This search runs through 11 crystals of space group R3m to find an elastic constant C33 of 453.2 GPa, allowing 10.0 GPa. Calculations with PET-MAD-S 1.6 in UPET are done for one crystal at a time.

For each candidate, the mean nearest-neighbour distance is already available from previous calculations.

| candidate | mean nearest-neighbour distance (Å) |
|---|---|
| ZrSi8SnC10 | 1.91 |
| ZnCd4Te5 | 2.78 |
| Ge4Sn2Pb3C | 2.56 |
| Ga4SbAsP4 | 2.40 |
| Cu3AgGe4P4S4 | 2.24 |
| YScAl2N4 | 2.17 |
| Si6GeSn3 | 2.45 |
| Si5GeC4 | 1.93 |
| In5As2P2N | 2.46 |
| Sc2AlInN4 | 2.19 |
| Ga3In2SbAs4 | 2.53 |

Earlier results for crystals of space group R3m show that those with a larger mean nearest-neighbour distance mostly have a lower elastic constant C33. This guides the choice.

The calculation for Ga4SbAsP4, the first candidate, yields 121.1 GPa. The value lies below the target. Next comes ZrSi8SnC10, which has a smaller mean nearest-neighbour distance, namely 1.91 Å, and gives 459.5 GPa. The search is complete. This crystal is the one that was looked for.